Which of 10 films with (11-20) faces that contain selenium has an ionisation energy of 5.701 eV, within 0.060 eV? Ionisation energy is calculated for one candidate at a time with r2SCAN in VASP.

For each candidate, the band gap from earlier calculations is listed below.

```
candidate,crystal structure,film,band gap (eV)
Zn5Te4Se(11-20),R3m,8.5 Å,2.23
CdHgTeSe(11-20),P3m1,4.6 Å,2.07
Sn3Te2Se(11-20),P-3m1,8.7 Å,0.84
SnPbTeSe(11-20),R3m,8.8 Å,1.08
ZnHgSeS(11-20),R3m,4.0 Å,2.14
NaCrSe2(11-20),R-3m,7.3 Å,0.37
Cd3Hg2Se2S3(11-20),R3m,8.6 Å,1.45
ZnHgSe2(11-20),P3m1,4.1 Å,2.32
MgZn4SeS4(11-20),R3m,3.9 Å,3.18
Zn2CdSe3(11-20),P3m1,4.1 Å,2.63
```

For films with (11-20) faces that contain selenium, earlier results indicate that the ionisation energy is mostly higher where the band gap is larger. Candidates are selected accordingly.

The search starts with SnPbTeSe(11-20), which gives 4.683 eV.

The result falls short of the target. The next choice, ZnHgSe2(11-20), has a larger band gap of 2.32 eV and gives 6.065 eV.

A straight line through the last two results puts the target at a band gap of about 1.99 eV. Of the candidates left, CdHgTeSe(11-20) comes nearest, at 2.07 eV, and it gives 5.737 eV.

This crystal fits the search, which ends after three runs.